The question is which of 11 crystals that contain molybdenum has a linear thermal expansion coefficient at 300 K of 4.3 ×10⁻⁶/K, within 0.1 ×10⁻⁶/K. The linear thermal expansion coefficient at 300 K is calculated with PET-OMAD-S in UPET 0.3.1, one candidate at a time. Earlier calculations give the shear modulus for every candidate. They are listed here.

```
candidate        shear modulus (GPa)
GaMo3 (Pm-3n)                    122
TaMoN (P4/nmm)                   160
AlMo (Cmmm)                       79
TaNbMo2 (Cmmm)                    60
VMo (Cmmm)                        62
TiMo2 (I4/mmm)                    65
Ca2WMoO8 (I-4)                    33
TiMo (Cmmm)                       42
TiNbMo2 (Cmmm)                    48
TaW2Mo (P4/mmm)                   94
MoC (WC type)                    212
```

The choice of candidate relies on earlier results for crystals that contain molybdenum. In those results, the linear thermal expansion coefficient at 300 K is mostly smaller where the shear modulus is higher.

1. For TaW2Mo, the first candidate, the linear thermal expansion coefficient at 300 K is 5.2 ×10⁻⁶/K.
2. This lies above the target. Next is GaMo3, whose shear modulus is higher, at 122 GPa. Its result is 6.5 ×10⁻⁶/K.
3. This goes against the rule of thumb. GaMo3 moved the result away from the target. Factors other than the shear modulus play a part. Since the value is too high, I pick TaMoN, whose shear modulus is higher at 160 GPa. Result: 4.4 ×10⁻⁶/K.

This crystal is the one that was searched for.